The question is which of 15 crystals that contain indium reaches a volume per atom of 24.808 Å³ within 0.800 Å³. Calculations with PBE in VASP address one candidate at a time. Candidates and their known mean atomic mass:

| candidate | structure | mean atomic mass (u) |
|---|---|---|
| In2PN | Pmn2_1 | 68.66 |
| InAuPtSn | F-43m | 156.40 |
| Y2ScZn8In | Pmm2 | 71.72 |
| In2NiSn | P3m1 | 101.76 |
| NbInAg2O5 | P4mm | 55.94 |
| AlIn2B5N8 | P3m1 | 26.42 |
| GaIn2As3 | I-4m2 | 87.35 |
| Al2GaIn2Sb5 | Imm2 | 96.21 |
| Al3InN4 | Pm | 31.47 |
| MnInNi2 | P4/mmm | 71.79 |
| Al2InAs2P | Imm2 | 58.27 |
| InAuTeS | R3m | 117.86 |
| In4Sb3As | P3m1 | 112.44 |
| Al4InSb5 | R3m | 83.15 |
| In5AsP3N | P1 | 75.60 |

Guide for the choice: in earlier results on crystals that contain indium, those with a higher mean atomic mass mostly had a larger volume per atom.

The search begins with GaIn2As3, which gives 27.622 Å³.

A candidate with a lower mean atomic mass should bring the value down. The next one is In5AsP3N, whose mean atomic mass is 75.60 u, and it gives 24.583 Å³.

With a target of 24.808 Å³, this crystal meets the criterion, and no further crystals are needed.